The effective electron mass of crystals that contain scandium: a screening

The task: among 12 crystals that contain scandium, find a crystal with an effective electron mass of 2.1 mₑ, within 0.1 mₑ. SIESTA with PBE calculates one candidate after another. Before these calculations, the crystal structures were relaxed with r2SCAN. We know the minimum direct gap of each candidate from earlier calculations, and the table shows these values.

| candidate | minimum direct gap (eV) |
|---|---|
| Sc3InN4 (P2_1/m) | 0.9 |
| ScInO3 (R-3c) | 2.1 |
| ScAlO3 (R-3) | 4.5 |
| ScTaSn2O6 (Amm2) | 2.5 |
| ScBiO4 (I-4) | 2.2 |
| ScTaO4 (Cmc2_1) | 3.6 |
| Ba2ScTaO6 (Amm2) | 1.7 |
| ScAl2BiO6 (P-3m1) | 2.6 |
| ScAlO3 (R3c) | 4.8 |
| ScIn2BN4 (P3m1) | 0.8 |
| SrSc2TiO6 (R32) | 2.4 |
| Sc2GeTe2Se2 (I-4m2) | 0.5 |

Among crystals that contain scandium, a larger minimum direct gap mostly goes with a larger effective electron mass, as earlier results show. The search uses this to choose its candidates.

The search starts with Ba2ScTaO6, whose effective electron mass comes out as 0.6 mₑ. Too low, so we pick a crystal with a larger minimum direct gap, namely ScTaO4 at 3.6 eV. It yields 2.1 mₑ. So the search ends here, with the crystal it looks for.